# Volume per atom among crystals that contain sulfur

We looked for a crystal among 12 crystals that contain sulfur whose volume per atom is 20.523 Å³, with a tolerance of 0.400 Å³. Each candidate was calculated in turn with PBE in the unnamed code.

We already have the mean atomic mass for all candidates. It is given in the following table.

| candidate | mean atomic mass (u) |
|---|---|
| Cd2PbSe2S (I-4m2) | 103.7 |
| Zr2HfGeS8 (Pmm2) | 57.5 |
| LaTa2AlS8 (Cm) | 65.4 |
| Mg5HgSe2S4 (Cm) | 50.7 |
| Sc2GeTe2S2 (Imm2) | 68.8 |
| HfTi3S8 (I-42m) | 48.2 |
| Mn3TeS2 (P3m1) | 59.4 |
| Be3CdTe2S2 (R3m) | 57.3 |
| Al2S3 (P6_1) | 30.0 |
| BaS (zinc blende) | 84.7 |
| Zn8TeSe3S4 (Pm) | 63.5 |
| Zn3Be2Te3SeS (Pm) | 70.8 |

Previous results for crystals that contain sulfur suggest that the mean atomic mass and the volume per atom tend to rise together: a higher mean atomic mass mostly means a larger volume per atom. We let this guide our choice.

For Zr2HfGeS8, our first candidate, we get a volume per atom of 26.596 Å³. Since this is too high, the next candidate should have a lower mean atomic mass. We chose HfTi3S8 (48.2 u) and got 19.238 Å³. The linear estimate from the last two results is a mean atomic mass of about 49.8 u. We chose Mg5HgSe2S4, the nearest of those left at 50.7 u, and got 24.885 Å³. So the search stops here. To reach the target of 20.523 Å³, the mean atomic mass would need to lie between 48.2 u and 50.7 u, judging from our results and the rule behind the search. None of the untried candidates has a mean atomic mass in that window. The nearest result came from HfTi3S8, at 19.238 Å³.